### A wanted band gap for MgCdSn2O4 (Pm), reached by changing the pressure

At which pressure does the band gap of MgCdSn2O4 (Pm) come to 0.406 eV? The tolerance is 0.010 eV. Runs are done with PBE+D3(BJ) in VASP 6.6.1. The available settings are 0, 4, 8 and 12 GPa. No others can be run.

The first run is at 8 GPa. It gives 0.324 eV. This is too low. One run does not show which way to go, so a second run is made at 4 GPa. It gives 0.403 eV. This lies within the tolerance. The search ends.